Among 10 crystals of the Cu3Au type that contain palladium, we want one with an elastic constant C44 of 73.70 GPa, give or take 2.00 GPa. The calculations use r2SCAN in VASP and treat one candidate per run. The following table gives the mean nearest-neighbour distance for each candidate, as obtained in earlier calculations.

| candidate | mean nearest-neighbour distance (Å) |
|---|---|
| TiPd3 | 2.7554 |
| Pd3Ru | 2.7411 |
| ZrPd3 | 2.8297 |
| AlPd3 | 2.7399 |
| Cu3Pd | 2.6010 |
| InPd3 | 2.8320 |
| ScPd3 | 2.8149 |
| Pd3Ir | 2.7503 |
| LaPd3 | 2.9719 |
| YPd3 | 2.8984 |

For crystals of the Cu3Au type that contain palladium, earlier results suggest that the elastic constant C44 is mostly lower when the mean nearest-neighbour distance is larger. The choice of candidates follows this trend.

1. The first candidate is AlPd3, and its elastic constant C44 comes out as 90.20 GPa.
2. Too high, so we choose a larger mean nearest-neighbour distance. The next candidate is ScPd3 (2.8149 Å), which gives 88.85 GPa.
3. Since the value is too high, we pick YPd3, whose mean nearest-neighbour distance is larger at 2.8984 Å. The calculation gives 72.78 GPa.

That settles it after three runs: this crystal is the one we were looking for.